At which strain along [0001] under uniaxial stress does the maximum zone-centre phonon frequency without LO shift of MgZnCdO3 (P3m1) reach 575.80 cm⁻¹, within 1.00 cm⁻¹? PET-OMAD-S calculations in UPET 0.3.1 are used to find out. The accessible settings are limited to 0, +1.5, +3 and +4.5 %.

The first run, at 0 %, gives 581.78 cm⁻¹. Since the first run, at the extreme setting, came out too high, the search can only move in one direction. +3 % comes next and gives 569.05 cm⁻¹. A straight line through the last two results puts the target near +1.4 %. We run the nearest available setting, +1.5 %, and get 575.80 cm⁻¹. This is within the tolerance, so the search ends after three runs.

All runs described above are listed below in the order they were made.

```
strain (%),"max. phonon at Γ, no LO shift (cm⁻¹)"
0,581.78
3,569.05
1.5,575.80
```